## Search over strain along [100] under uniaxial stress for a target density in ZnSn7O8 (Cm)

Using VASP with rev-vdW-DF2, we locate the strain along [100] under uniaxial stress at which ZnSn7O8 (Cm) reaches a density of 6.26 g/cm³ to within 0.01 g/cm³. The available settings are limited to -2, -1, 0, +1 and +2 %.

The search begins at 0 %, which gives 6.22 g/cm³.

So far the result is too low. From physics, stretching a crystal usually lowers its density. This points to -1 %, and the run gives 6.26 g/cm³.

This value is within the tolerance, which ends the search.